**Choice of the strain along [111] under uniaxial stress for a prescribed volume per atom of GaAs (zinc blende)**

For GaAs (zinc blende), the strain along [111] under uniaxial stress required for a volume per atom of 22.643 Å³ within 0.020 Å³ is located by successive bond-order runs in LAMMPS 22 Jul 2025. Calculations are available only at the following settings: -1, 0, +1 and +2 %.

The first run, at 0 %, gives 22.714 Å³.

It is known that stretching a crystal usually gives it more volume. As the value so far is too high, the search moves to -1 %, which gives 22.596 Å³.

The search terminates with no qualifying setting. Between the neighbouring settings -1 % and 0 % the result crosses the target of 22.643 Å³, but both values miss it by more than the tolerance. -1 % comes closest with 22.596 Å³, and linear interpolation locates the target at roughly -0.6 %.